## Target mean nearest-neighbour distance of CoCu2 (I4/mmm) via control of thickness of a film with (001) faces

The question is at which thickness of a film with (001) faces the mean nearest-neighbour distance of CoCu2 (I4/mmm) equals 2.5236 Å, to within 0.0020 Å. It is answered by MEAM calculations carried out in LAMMPS. Runs are available only at the following settings: 5.5, 11, 16.5 and 22 Å.

First run: setting 5.5 Å, result 2.4906 Å.

The first run used a setting at one end of the available range and gave a value below the target. Only settings on one side remain. The next run uses 11 Å and gives 2.5004 Å.

The change was in the right direction but too small. Continuing to 22 Å gives 2.5225 Å.

The result agrees with the target of 2.5236 Å within the tolerance. The search is complete after three runs.